### Volume per atom of V2H (C2/m) as a function of biaxial strain in the (001) plane

The biaxial strain in the (001) plane at which the volume per atom of V2H (C2/m) reaches 9.884 Å³, within 0.020 Å³, is sought by calculations with PBE in SIESTA. Calculations can be carried out at 0, +1, +2 and +3 % and at no other settings.

The first run, at 0 %, gives 9.677 Å³. Because stretching a crystal usually gives it more volume, and the value so far is too low, the search was moved to +2 %. A value of 9.880 Å³ was found. This is within the tolerance, and the search ends after two runs.